# Determination of the strain along [1-100] under uniaxial stress at which Ga2InN3 (P3m1) attains a specified density

The aim is to find the strain along [1-100] under uniaxial stress at which Ga2InN3 (P3m1) has a density of 6.25 g/cm³, to within 0.01 g/cm³. Calculations were performed with MACE-MPA-0 using MACE 0.3.16. Results exist for the settings -2.4, -1.2, 0, +1.2 and +2.4 % only. Intermediate settings were not computed.

The run at 0 %, the first of the series, gives 6.29 g/cm³. As stretching a crystal usually lowers its density, and the value obtained so far was too high, the search continued with +1.2 %. The result was 6.25 g/cm³. The search therefore ends, having required two runs in total.